MnFeNi6 (P4/mmm): finding the right strain along [001] under uniaxial stress for a target volume per atom

At which strain along [001] under uniaxial stress does the volume per atom of MnFeNi6 (P4/mmm) come to 10.37 Å³, give or take 0.01 Å³? We answer this with LDA runs in VASP 6.6.1. The available settings are limited to 0, +1, +2 and +3 %, and the answer must be sought among these.

The first run, at +3 %, gives 10.43 Å³.

With the value too high and knowing that stretching a crystal usually gives it more volume, we step over to +1 %. That run gives 10.36 Å³.

That matches 10.37 Å³ within the tolerance. Search finished.

By interpolation between runs, 10.37 Å³ exactly would sit at about +1.29 %.